This part of the report searches for the strain along the line at right angles to a shortest lattice vector under uniaxial stress that gives GaTe (single layer) a minimum direct gap of 2.05 eV, within 0.02 eV, based on calculations with PBEsol+D3(BJ) in SIESTA 5.4.2. Only the settings 0, +1, +2 and +3 % were available for the runs.

The first run, at 0 %, gives 2.17 eV. Run one used an end setting and came out too high. That leaves settings on one side only. Next is +1 %, which gives 2.08 eV. The previous step went the right way without getting far enough, and so the next run at +3 %, further on, gives 1.89 eV. With the target between the results for +1 % and +3 %, the setting +2 %, which lies between these two, was tried next and gives 1.99 eV. Neither +1 % nor +2 % meets the tolerance, although the target of 2.05 eV lies between their results and the two settings are neighbours. The closest result is 2.08 eV, from +1 %. Drawing a straight line between both results gives about +1.3 % for the target.